Aim: find the biaxial strain in the (001) plane at which the strain normal to the plane of KTaO3 (cubic perovskite) reaches -0.3 %, within 0.1 %. Calculations with PBEsol in GPAW answer this. The available settings are -2.4, -1.2, +1.2 and +2.4 %. No other setting can be run.

The search starts at -1.2 %. The result is 0.4 %.

Result so far: too high. From physics, a crystal that is stretched in a plane usually gets thinner across it. The search therefore continues with +2.4 %, which gives -0.8 %.

From the last two runs, a straight line puts the target at about +0.9 %. At +1.2 %, the closest setting, the run gives -0.4 %.

The target -0.3 % is met within the tolerance. The search ends here.